Which biaxial strain in the (010) plane gives Al3Ga2InN6 (Cm) a band gap of 3.16 eV, within 0.04 eV, is the question here, and calculations with HSE06@PBE in GPAW settle it. We take the geometries from an earlier relaxation with PBE. Runs are available at -2.4, -1.2, 0, +1.2 and +2.4 % and at no other settings.

The first run, at +1.2 %, gives 2.95 eV. We need a second point to find the direction, as the result is too low. At -1.2 %, the calculation yields 3.38 eV. Drawing a straight line through the two latest results puts the target near 0.0 %. At 0 %, the closest setting on offer, the result is 3.17 eV. With this result inside the tolerance, the search concludes.

The table below lists every run described above, in the order in which it was made.

```
strain (%)  band gap (eV)
1.2                  2.95
-1.2                 3.38
0                    3.17
```